**Which of the crystals that contain germanium reaches a target isotopically pure lattice thermal conductivity at 300 K**

The question is which of 14 crystals that contain germanium has an isotopically pure lattice thermal conductivity at 300 K of 12.3 W/(m K), within 2.0 W/(m K). To answer it, the isotopically pure lattice thermal conductivity at 300 K is calculated with PBEsol in VASP 6.6.1, one candidate after the other.

Earlier calculations give the transverse speed of sound for every candidate, as shown in the table.

| candidate | structure | transverse speed of sound (km/s) |
|---|---|---|
| Si3Ge | P-4m2 | 4.34 |
| GeSnO4 | Pmmm | 3.89 |
| Zr2SiGeO8 | I-4 | 4.13 |
| Ca6GeO8 | Fm-3m | 4.53 |
| SiGe5N8 | R-3m | 5.39 |
| CdGeAs2 | I-42d | 2.28 |
| GeSnO4 | Cmmm | 4.01 |
| Si3GeO8 | Cmmm | 6.27 |
| Cu2HgGeTe4 | I-42m | 1.77 |
| Si2Ge | I4_1/amd | 4.15 |
| SiGeO4 | I-4 | 2.80 |
| Si4GeSn | I-4m2 | 3.67 |
| ZnGeN2 | R-3m | 3.76 |
| Si7Ge | P-4m2 | 4.70 |

Within crystals that contain germanium, those with a higher transverse speed of sound have mostly shown a higher isotopically pure lattice thermal conductivity at 300 K in earlier results, and this guides the search.

The search begins with CdGeAs2. Its isotopically pure lattice thermal conductivity at 300 K is 6.9 W/(m K).

Too low. A higher transverse speed of sound should help, so SiGeO4 (2.80 km/s) comes next and yields 12.5 W/(m K).

This crystal is the one that was looked for, and the search ends here.